Using LDA in PySCF 2.15.1, we calculate the ionisation energy of 12 films that contain germanium one by one until we find an ionisation energy of 6.27 eV within 0.10 eV. The crystal structures had been relaxed with PBEsol before these calculations. The table below lists the band gap for each candidate, taken from earlier calculations.

| candidate | crystal structure | film | band gap (eV) |
|---|---|---|---|
| Ge2Sn3C(11-20) | P3m1 | 4.1 Å | 0.4 |
| Ge3S2O4(101) | – | 7 Å, S at the surface | 1.0 |
| GeSnO4(010) | Cmmm | 6.6 Å | 1.2 |
| Ge2SnTe2Se(010) | Cm | 6.3 Å | 0.3 |
| SiGe2Pb(11-20) | R3m | 4.2 Å | 0.4 |
| Ge2SeS(010) | Cm | 5.8 Å | 0.6 |
| GeSn4Te2S3(010) | R3m | 8.3 Å | 0.7 |
| GePbSeS(100) | Pmn2_1 | 6.1 Å | 0.4 |
| Ge3Se2O4(101) | – | 7 Å, Se at the surface | 0.6 |
| Ge2Sb2Te5(010) | Cm | 6.0 Å | 0.5 |
| Si2GeN4(010) | P2_1/m | 4.4 Å | 0.6 |
| GeO2(101) | – | 7 Å, O at the surface | 2.1 |

For films that contain germanium, earlier results suggest a simple rule: a larger band gap usually means a higher ionisation energy. We let this rule steer the search.

We start with Ge2Sb2Te5(010) and obtain 4.60 eV. As the value falls short of the target, the next candidate is chosen with a larger band gap. This is GeSnO4(010) (1.2 eV), which yields 8.21 eV. From the last two results, a linear estimate gives a band gap of about 0.8 eV. Among the crystals not yet calculated, GeSn4Te2S3(010) is closest with 0.7 eV. Its result is 4.80 eV. The linear estimate through the last two points is a band gap of about 0.9 eV. We calculate Ge3S2O4(101), whose band gap of 1.0 eV is closest, and get 6.28 eV. We have found the crystal we were looking for, after four runs.